# Mean nearest-neighbour distance of Al2In (I4/mmm) as a function of pressure

We want to know the pressure at which Al2In (I4/mmm) has a mean nearest-neighbour distance of 2.811 Å, to within 0.006 Å. The runs below were done with LDA in SIESTA. Results can be looked up for the settings 0, 4, 8 and 12 GPa, but not for any intermediate setting.

The search begins with a run at 0 GPa. The result is 2.858 Å. Given that the value is too high and that pressure usually brings the atoms closer together, the appropriate next setting is 4 GPa. It yields 2.808 Å. With this result the target of 2.811 Å is met, and the search ends. Interpolation between the runs places an exact 2.811 Å at about 3.76 GPa.